The question is this. At which biaxial strain in the (001) plane does the in-plane stress of GeSn (zinc blende) reach -1.061 GPa, within 0.200 GPa? We answer it with calculations using GFN1-xTB in tblite 0.8.0. Only a fixed set of settings can be run: -3, -1.5, +1.5 and +3 %.

The search begins at +1.5 %, and this run gives 1.016 GPa.
Here the result is too high. Since more stretching needs more tensile stress, we can tell where to look rather than guess. The next run uses -1.5 %, and it yields -1.075 GPa.
This meets the target of -1.061 GPa within the tolerance. The search took two runs.
The runs can also be interpolated. This gives about -1.48 % as the setting for exactly -1.061 GPa.